### Worked problem: a target formation energy among crystals that contain lanthanum

Sought is a crystal among 14 crystals that contain lanthanum whose formation energy lies within 0.10 eV/atom of -3.40 eV/atom. Calculations use PBEsol in Quantum ESPRESSO 7.5, one candidate after another.

Known volumes per atom of the candidates, from earlier calculations, are listed below.

```
candidate             volume per atom (Å³)
La2TaNbO8 (P2)                        13.5
LaScS3 (P3m1)                         22.3
LaVO4 (I4_1/amd)                      15.0
LaNiPtSi2 (I4mm)                      17.0
RbLaSn2O6 (I-42m)                     13.5
La2Si3N4O3 (P-42_1m)                  12.8
LaTaZn2N4 (I-4m2)                     12.9
LaAlO3 (R-3c)                         10.8
La2HfZnO6 (Fm-3m)                     12.9
LaAl4 (I4/mmm)                        20.7
KLaZrSnO6 (I-4)                       13.4
Li2La2Ge3 (Cmcm)                      21.0
RbLaGe2O6 (P4/mmm)                    11.3
LaCuPb (P6_3/mmc)                     24.8
```

Among crystals that contain lanthanum, a larger volume per atom has mostly gone with a higher formation energy in earlier results, so the search uses this as a guide.

First comes La2Si3N4O3. Its formation energy is -2.21 eV/atom. Too high. Next is LaAlO3, chosen for its smaller volume per atom of 10.8 Å³, and it gives -3.42 eV/atom. Match found. The search is complete after two runs.